Among 10 crystals of space group P4/mmm, the one with a volume per atom of 11.6 Å³, within 0.6 Å³, is sought. The volume per atom is calculated with PBE in VASP 6.6.1 for one candidate at a time.

For all candidates, the mean atomic mass is available in advance, as listed below.

| candidate | mean atomic mass (u) |
|---|---|
| In4O | 95.06 |
| GeSb3O2 | 78.32 |
| FeNi | 57.27 |
| YW | 136.37 |
| NaW | 103.42 |
| LaZr | 115.07 |
| Sb2Se | 107.50 |
| LiBH4 | 3.63 |
| Be2Ag2BAs | 53.25 |
| Al4Fe3Co | 41.80 |

For crystals of space group P4/mmm, it is known from earlier results that a higher mean atomic mass is mostly accompanied by a larger volume per atom. This trend is used to select the next candidate.

For YW, the first candidate, the calculated volume per atom is 21.1 Å³.

The last result exceeds the target. A candidate with a lower mean atomic mass is therefore calculated: GeSb3O2 (78.32 u), which yields 22.8 Å³.

Contrary to expectation, GeSb3O2 gives a value further from the target. This indicates that the mean atomic mass is not all that counts, and further candidates are considered. A lower mean atomic mass is sought in the next candidate because the last result lies above the target. This leads to LiBH4, with 3.63 u, which gives 6.5 Å³.

A linear estimate from the last two results places the target near a mean atomic mass of 27.00 u. The closest remaining candidate is Al4Fe3Co, at 41.80 u, which yields 11.8 Å³.

This crystal is therefore accepted as the one looked for, and the search is concluded.